At which strain along [010] under uniaxial stress does the transverse strain of Si7C (Amm2) reach -0.08 %, within 0.03 %? We answer this with PET-OMat-S calculations in UPET 0.3.1. The choice of setting is limited to -1, -0.5, +0.5 and +1 %.

A first calculation at +1 % yields -0.21 %.

So far the value is too low. We know that a crystal that is stretched in one direction usually shrinks across it. The search therefore moves to -0.5 % and obtains 0.14 %.

A straight line through the last two runs reaches the target at about +0.44 %. The nearest available setting is +0.5 %. It gives -0.10 %.

This meets the target. At +0.5 % the value is -0.10 %. The search took three runs.